Exercise: which of 14 films with (110) faces that contain nitrogen has a minimum direct gap of 0.475 eV, within 0.100 eV? The minimum direct gap is calculated with PBEsol in VASP, one candidate at a time. Below, mean nearest-neighbour distance for each candidate, taken from earlier calculations.

| candidate | crystal structure | film | mean nearest-neighbour distance (Å) |
|---|---|---|---|
| Sc3AlInN5(110) | I4mm | 6.7 Å | 2.1124 |
| MgSiN2(110) | I-42d | 6.5 Å | 1.7790 |
| AlN(110) | zinc blende | 12.4 Å | 1.8590 |
| GaAlN2(110) | P4/mmm | 4.1 Å | 2.0326 |
| InN(110) | zinc blende | 10.6 Å | 2.1198 |
| Sc2GaN3(110) | I4/mmm | 4.4 Å | 2.1068 |
| Li4PC2N3(110) | Amm2 | 6.0 Å | 1.5859 |
| In2PN(110) | – | 8 Å, N at the surface | 2.2578 |
| Sc2Ga3N5(110) | – | 8 Å, Sc at the surface | 2.0680 |
| NaSi2N3(110) | Cmc2_1 | 14.3 Å | 1.8147 |
| LiSi2N3(110) | Cmc2_1 | 9.2 Å | 1.7427 |
| Sc4AlN5(110) | I4/mmm | 4.4 Å | 2.0664 |
| YScN2(110) | P4/mmm | 4.7 Å | 2.1770 |
| Ga2AsN(110) | C2/m | 3.4 Å | 1.8697 |

Guide: in earlier results for films with (110) faces that contain nitrogen, the minimum direct gap is mostly smaller where the mean nearest-neighbour distance is larger.

1. The first candidate is Li4PC2N3(110), with a minimum direct gap of 3.037 eV.
2. Too high, so the next pick has a larger mean nearest-neighbour distance: GaAlN2(110), 2.0326 Å, giving 2.038 eV.
3. The result is above the target, so we move to a larger mean nearest-neighbour distance and take In2PN(110), at 2.2578 Å. Result: 0.320 eV.
4. Linear estimate from the last two results: a mean nearest-neighbour distance of about 2.2375 Å. The closest remaining candidate is YScN2(110), at 2.1770 Å. It gives 0.271 eV.
5. YScN2(110) goes the wrong way, contrary to the rule of thumb. So mean nearest-neighbour distance is not the whole story. We go on. Since the value is too low, InN(110) follows, its mean nearest-neighbour distance being smaller at 2.1198 Å. It yields 0.461 eV.

This crystal meets the tolerance and ends the search.